Matching a target longitudinal speed of sound among crystals of two elements

Which of 14 crystals of two elements has a longitudinal speed of sound of 5.173 km/s, within 0.200 km/s? The longitudinal speed of sound is calculated with PBEsol in the unnamed plane-wave code, one candidate at a time.

Each candidate's volume per atom is available from earlier work, summarised here:

```
candidate	volume per atom (Å³)
ThSi (Pnma)	23.5
Ni4W (I4/m)	11.3
Si7Sn (Pm)	21.5
TiP (rock salt)	15.0
SnTe (rock salt)	31.1
Si7C (Pm)	17.2
Ta5Mo (Cmmm)	17.2
AgAu3 (Cu3Au type)	16.9
AlCu8 (I4/mmm)	11.6
V2W (cubic Laves)	13.8
ThAg2 (P6/mmm)	22.0
Fe3Pt (Cu3Au type)	12.4
BaBi (P-6m2)	43.9
Nb3W (Fm-3m)	16.9
```

Among crystals of two elements, a larger volume per atom has mostly gone with a lower longitudinal speed of sound in earlier results. That is used here to pick candidates.

First up is BaBi, which gives 2.658 km/s.

Too low, so the next pick has a smaller volume per atom. That is SnTe, at 31.1 Å³, and it comes out at 3.665 km/s.

Using a linear estimate, a volume per atom of about 11.9 Å³ should hit the target. The best match left is AlCu8, with 11.6 Å³, and its result is 5.267 km/s.

This crystal fits the target, and the search ends here.